For LaAlO3 (cubic perovskite), we search for the strain along [110] under uniaxial stress that gives a uniaxial stress of 3.8 GPa within 0.7 GPa, using PBEsol in VASP 6.6.1. The data set contains runs at -2, -1, +1 and +2 % only.

Starting at -1 %, the calculation gives -3.7 GPa. The value so far is too low. Since more stretching needs more tensile stress, the search moves to +2 %, which gives 6.7 GPa. A straight line through the last two runs reaches the target at about +1.2 %. The nearest available setting is +1 %, which gives 3.5 GPa. The target, 3.8 GPa, is reached within the tolerance, and the search stops.